This section looks for the biaxial strain in the (0001) plane at which W3MoSe8 (P-6m2) has a volume per atom of 19.60 Å³. A deviation of 0.03 Å³ is allowed. The calculations use PBE+D3(BJ) in GPAW 26.7.0. We were limited to runs at -1, -0.5, 0, +0.5 and +1 %.

The first calculation is at 0 %. The result is 19.77 Å³. So far the result is too high. Since stretching a crystal usually gives it more volume, the next setting should be -0.5 %. The run with -0.5 % gives 19.61 Å³. The search ends here. The setting -0.5 % gives 19.61 Å³, which meets the target.